The aim is to find, among 8 crystals with the wurtzite structure, a crystal whose lattice thermal conductivity at 300 K comes to 433 W/(m K) within 20 W/(m K). The lattice thermal conductivity at 300 K of one candidate at a time is calculated with PET-OMat-S+D3(BJ) in UPET 0.3.1. The following table lists the candidates together with their mean atomic masses, which were available beforehand.

| candidate | mean atomic mass (u) |
|---|---|
| CdS | 72.23 |
| SiC | 20.05 |
| BP | 20.89 |
| InN | 64.41 |
| MgSe | 51.64 |
| GaAs | 72.32 |
| GaP | 50.35 |
| ZnO | 40.69 |

Among crystals with the wurtzite structure, earlier results indicate that a higher mean atomic mass mostly goes with a lower lattice thermal conductivity at 300 K, so the search was steered by the mean atomic mass of each candidate.

Calculating CdS first yields a lattice thermal conductivity at 300 K of 13 W/(m K). To bring the value up, the search turns to BP, which has a lower mean atomic mass of 20.89 u. Its result is 421 W/(m K). With this the search ended, since this crystal meets the target of 433 W/(m K), after two runs in total.